Which of the crystals that contain copper has the required formation energy

The problem is to find which of 10 crystals that contain copper has a formation energy of -0.363 eV/atom, within 0.050 eV/atom. The formation energy is calculated with PBEsol in Quantum ESPRESSO, for one candidate at a time. The table below lists the mean nearest-neighbour distance of the candidates, as obtained in earlier calculations.

| candidate | mean nearest-neighbour distance (Å) |
|---|---|
| NaLiTiCu2Se4 (P-42m) | 2.4605 |
| Cu2AgAuSn2 (I4mm) | 2.6686 |
| Ga2CuPS2 (I-4m2) | 2.2955 |
| NiCu (CsCl type) | 2.4126 |
| Mn3Cu3Sb2As (P3m1) | 2.5130 |
| CoCu (NiAs type) | 2.4551 |
| Cu4BrCl3 (P3m1) | 2.2933 |
| CuAu2Sn (Heusler) | 2.8201 |
| NaCuO2 (Cmcm) | 1.9495 |
| CuBO2 (P2_1/c) | 1.4898 |

The choice is guided by a tendency seen in earlier results for crystals that contain copper: a larger mean nearest-neighbour distance mostly goes with a higher formation energy.

The first calculation, for CuBO2, yields a formation energy of -1.557 eV/atom.

The value lies below the target, which points to a crystal with a larger mean nearest-neighbour distance. For Cu4BrCl3, with 2.2933 Å, the result is -0.382 eV/atom.

The result matches the target of -0.363 eV/atom within the tolerance, so this is the crystal we were looking for.